Searching sheets that contain selenium for a given electron affinity

Among 10 sheets that contain selenium, we seek an electron affinity of 4.64 eV, within 0.05 eV. Each trial is one r2SCAN+rVV10 calculation in VASP 6.6.1. A separate method, PBE+D3(BJ), was used to relax the structures first. Below, band gap for each candidate, taken from earlier calculations.

```
candidate	form	band gap (eV)
BiSbSe2I2	2 layers	1.6
PtSe2	parallel, Se over Pt	0.8
Pt2SnSe6	2 layers	0.6
MnBi2Te2Se2	2 layers	1.1
Ga2InSe2S	single layer	2.3
GeSn3Se8	2 layers	0.5
Bi2Sb2Te5Se	single layer	0.9
SnSe2	5 layers	0.8
Al2SeS	2 layers	2.0
Ta2Se5	single layer	1.0
```

Guide: in earlier results for sheets that contain selenium, the electron affinity is mostly smaller where the band gap is larger. Calculating Pt2SnSe6 first yields an electron affinity of 4.80 eV. Too high, so the next pick has a larger band gap: PtSe2, 0.8 eV, giving 4.65 eV. This crystal meets the tolerance and ends the search.